At which biaxial strain in the (001) plane does the mean nearest-neighbour distance of Al2Cu (I4/mcm) attain 2.497 Å, within a tolerance of 0.002 Å? This question is addressed by PBEsol+D3(BJ) calculations in GPAW. The set of settings at which runs were possible comprises 0, +0.8, +1.6 and +2.4 % and no others.

A first calculation is made at 0 %, giving 2.481 Å.

The value obtained so far is too low. Since stretching a crystal usually moves its atoms apart, the next run used +0.8 %, which gave 2.487 Å.

A linear estimate based on the last two runs places the target near +2.13 %. The closest available setting is +2.4 %, which yields 2.502 Å.

The straight line through the preceding two runs meets the target at roughly +1.87 %. At the nearest available setting, +1.6 %, the result is 2.494 Å.

No available setting meets the target of 2.497 Å within the tolerance. The adjacent settings +1.6 % and +2.4 % bracket it, and the nearer result is that of +1.6 %, namely 2.494 Å. A straight line between the two results would reach the target near +1.90 %.